Which of the 9 crystals with the half-Heusler structure has a formation energy of −1.192 eV/atom, give or take 0.030 eV/atom? I checked one candidate at a time with optB88-vdW calculations in SIESTA. Earlier calculations already give the volume per atom of every candidate, listed below.

| candidate | volume per atom (Å³) |
|---|---|
| LuCdSn | 27.063 |
| NaSrSb | 36.544 |
| LuHgSn | 26.818 |
| ScRhS | 17.576 |
| LuAuSn | 24.593 |
| NaSrP | 28.880 |
| ScRhSe | 19.172 |
| ScRhTe | 21.308 |
| NaSrAs | 30.851 |

The guide here was a trend from earlier results for crystals with the half-Heusler structure, in which a larger volume per atom mostly comes with a higher formation energy.

I started with LuAuSn, which gave −0.741 eV/atom. With the result too high, ScRhS came next because of its smaller volume per atom (17.576 Å³). It gave −1.198 eV/atom. Since this is within the tolerance, this crystal is the answer, found after two runs.